Which of 9 crystals that contain gallium has a minimum direct gap of 3.1 eV, within 0.1 eV? To answer this, HSE06 calculations are run in VASP 6.6.1 on one candidate after another. The crystal structures were not relaxed with the method used for the properties but, in a preceding step, with r2SCAN. For all candidates the mean atomic mass is available in advance, as shown below.

| candidate | mean atomic mass (u) |
|---|---|
| Ga5SbAs2P2 (Imm2) | 68 |
| GaInAsN (Pmc2_1) | 68 |
| GaIn5As6 (Cm) | 91 |
| AlGa4P5 (I-4m2) | 46 |
| ZnGa2In2CdO8 (Pm) | 48 |
| AlGa2InAs4 (P-4m2) | 73 |
| GaAlAs2 (I-42d) | 62 |
| Ba4Y2ScGaSe10 (Cm) | 91 |
| Li2GaInS4 (I-42m) | 41 |

Among crystals that contain gallium, earlier results show that those with a higher mean atomic mass mostly have a smaller minimum direct gap. This trend guided the choice of candidates. For ZnGa2In2CdO8, the first candidate, the minimum direct gap is 2.5 eV. This is too low, so a crystal with a lower mean atomic mass is tried next: Li2GaInS4, whose mean atomic mass is 41 u. It gives 3.2 eV. This crystal is therefore the one that was sought, found after two runs.